This search looks for the biaxial strain in the (001) plane that gives Cd4Te3Se (P-43m) a strain normal to the plane of -2.148 %, to within 0.200 %. Each run is a PET-MAD-S 1.6 calculation in UPET. The possible settings are -1.6, -0.8, +0.8 and +1.6 %. Values between them were not calculated.

The first run, at +0.8 %, gives -1.133 %. The result so far was too high. Since a crystal that is stretched in a plane usually gets thinner across it, the next run used +1.6 %. It gave -2.260 %. The result lies within the tolerance. No further runs were needed. Exactly -2.148 % would lie at about +1.520 %, interpolated between the runs.